This section determines the shear strain between [1-100] and [0001] at which the band gap of Si4SnC5 (R3m) equals 0.949 eV to within 0.009 eV, using PBE calculations in VASP. Within the present scheme, calculations are possible exclusively at 0, +2.25, +4.5 and +6.75 %.

A first calculation at +6.75 % gives 0.879 eV. The search began at an extreme of the available settings. The value obtained there was too low, which leaves only settings on one side. Of these, +2.25 % is taken next and gives 1.008 eV. From a linear estimate based on the last two runs, the target lies at about +4.3 %. The next run is therefore made at +4.5 %, the nearest available setting, and gives 0.945 eV. The result is within the tolerance, so the search is complete after three runs.